Calculations with PET-OMat-S in UPET are used to find the share of Sn replaced by Si at which the formation energy of Ge3Sn3N8 (P-6) comes to -0.10 eV/atom, allowing a deviation of 0.04 eV/atom. The available settings are restricted to 0, 33.3, 66.7 and 100 %, and no intermediate values can be computed.

Starting at 66.7 %, one obtains -0.32 eV/atom. The value falls short of the target. One run alone does not indicate the direction of change, so a further run follows at 33.3 %, giving -0.08 eV/atom. It agrees with the target of -0.10 eV/atom within the tolerance, which concludes the search. An interpolation between the runs places the exact value of -0.10 eV/atom at approximately 36.1 %.